**Matching a target elastic constant C33 within crystals of space group P3m1 that contain tin**

Which of 13 crystals of space group P3m1 that contain tin comes to an elastic constant C33 of 142.12 GPa, give or take 10.00 GPa? To find out, GFN1-xTB calculations in tblite 0.8.0 are run for one candidate at a time. The table below lists the mean nearest-neighbour distance for each candidate, taken from earlier calculations.

```
candidate  mean nearest-neighbour distance (Å)
Si5SnC6                                 1.9344
Si3Sn                                   2.4413
Si2SnC5                                 1.7314
Si7Ge2Sn7                               2.5477
Si3SnC4                                 1.9344
Si4Ge7Sn                                2.4789
Si4GeSnC4                               1.9771
Ge7Sn                                   2.5056
Si6Ge9Sn                                2.4714
Ge5Sn7                                  2.6153
Si7GeSnC7                               1.9688
SiSn2                                   2.6250
SiGe3Sn2                                2.5302
```

Within crystals of space group P3m1 that contain tin, previous results suggest that a larger mean nearest-neighbour distance usually comes with a lower elastic constant C33, so the mean nearest-neighbour distance serves as a guide.

Starting with SiGe3Sn2, the calculation gives 122.01 GPa.

Since the result lies below the target, the next candidate should have a smaller mean nearest-neighbour distance. The crystal Si4Ge7Sn, with 2.4789 Å, gives 135.99 GPa.

The value is close enough to the target of 142.12 GPa, so the search ends with this crystal.